The volume per atom of Ge4SnC3 (P3m1) as a function of biaxial strain in the (0001) plane: locating a target value

The aim here is to find the biaxial strain in the (0001) plane at which the volume per atom of Ge4SnC3 (P3m1) comes to 16.249 Å³, within 0.030 Å³. Each step is a PBE calculation run in GPAW. Calculations are available only at 0, +0.5, +1 and +1.5 %, so the answer has to be one of these settings.

The search opens with a run at 0 %, which gives 16.204 Å³.

Because stretching a crystal usually gives it more volume and the current value is too low, the search moves to +0.5 %. The result there is 16.331 Å³.

No available setting meets the tolerance. The neighbouring settings 0 % and +0.5 % bracket 16.249 Å³, yet both miss it. 0 % comes closest, with 16.204 Å³, and linear interpolation puts the target at roughly +0.18 %.